Here we search for one setting. What pressure brings the volume per atom of AlIr (CsCl type) to 13.03 Å³? We accept any result within 0.02 Å³. The runs use VASP 6.6.1 with AM05. The available settings are 0, 2, 4, 6 and 8 GPa. No values in between can be computed here.

We begin with a run at 0 GPa. It returns 13.32 Å³. So far the value is too high. Since pressure lowers the volume per atom, the search moves to 2 GPa. That run gives 13.21 Å³. A linear estimate from the last two runs puts the target near 5.3 GPa. We take the closest setting we have, 6 GPa. The result is 13.02 Å³. The result lies within the tolerance. The search is over after three runs.

The runs above are summarised below. Read the table from top to bottom to follow the order of work.

```
pressure (GPa)  volume per atom (Å³)
0                              13.32
2                              13.21
6                              13.02
```